## Formation energy across crystals that contain zinc: finding a match to the target

Out of 14 crystals that contain zinc, which one has a formation energy of -1.038 eV/atom within 0.040 eV/atom? Candidates are calculated one at a time with PET-OMAD-S in UPET to answer this. For each candidate, the mean nearest-neighbour distance is known from previous calculations and is shown below.

<table>
<tr><th>candidate</th><th>structure</th><th>mean nearest-neighbour distance (Å)</th></tr>
<tr><td>HfZnN2</td><td>I4_1/amd</td><td>2.1825</td></tr>
<tr><td>Zn2Cd4Te3Se3</td><td>P3m1</td><td>2.6082</td></tr>
<tr><td>Ca2ZnAs2</td><td>I4/mmm</td><td>2.5350</td></tr>
<tr><td>Zn3Ag5</td><td>Amm2</td><td>2.7678</td></tr>
<tr><td>Zn4PbSe2S3</td><td>I4mm</td><td>2.4526</td></tr>
<tr><td>NaZn3</td><td>Cu3Au type</td><td>2.8721</td></tr>
<tr><td>ZnSiAsP</td><td>I2_12_12_1</td><td>2.3143</td></tr>
<tr><td>ZnAl2</td><td>P-3m1</td><td>2.7503</td></tr>
<tr><td>Zn4Te3Se</td><td>P-43m</td><td>2.5346</td></tr>
<tr><td>Sr3Zn6Sb3As2P</td><td>P31m</td><td>2.6599</td></tr>
<tr><td>Zn2SbI</td><td>P-6m2</td><td>2.8229</td></tr>
<tr><td>ZnHg4Te4Se</td><td>R3m</td><td>2.7144</td></tr>
<tr><td>Mg4Zn2Te3S3</td><td>Cm</td><td>2.4664</td></tr>
<tr><td>Mg4ZnHgSe2S4</td><td>Cm</td><td>2.4393</td></tr>
</table>

In earlier results for crystals that contain zinc, those with a larger mean nearest-neighbour distance have mostly had a higher formation energy as well, and this guides the choice here.

Ca2ZnAs2 was calculated first and gives a formation energy of -0.813 eV/atom. That is too high, so the next candidate should have a mean nearest-neighbour distance that is smaller: Mg4ZnHgSe2S4, with 2.4393 Å. It gives -1.049 eV/atom. This crystal fits the requirement, so no further candidates need to be checked.